Here we search for the strain along [0001] under uniaxial stress that gives CoIr (R-3m) a volume per atom of 12.291 Å³, within 0.020 Å³. Each run is a calculation with PBEsol in Quantum ESPRESSO. The available settings are -2.4, -1.2, 0, +1.2 and +2.4 %, and runs can only be done at these values.

For a start, we try 0 %, which gives 12.463 Å³. The value so far is too high. Since stretching a crystal usually gives it more volume, the next run uses -2.4 %, and it gives 12.278 Å³. This result is within the tolerance, and we are done after two runs.